## The biaxial strain in the (0001) plane at which GaTlTeSe (P-6m2) attains a prescribed density

This section determines, by calculation with PBE+D3(BJ) in GPAW 26.7.0, the biaxial strain in the (0001) plane that gives GaTlTeSe (P-6m2) a density of 6.618 g/cm³ to within 0.020 g/cm³. At settings other than -3, -1.5, 0, +1.5 and +3 %, no runs could be done.

A first run is made at -1.5 %. It gives 6.737 g/cm³. The current result is too high, and stretching a crystal usually lowers its density. This fixes the side on which the next setting is chosen. At +1.5 % the calculation gives 6.491 g/cm³. A straight line fitted through the two latest points meets the target near 0.0 %. The closest setting available, 0 %, yields 6.610 g/cm³. This result is close enough to the target of 6.618 g/cm³, so the search stops here, after three runs in total.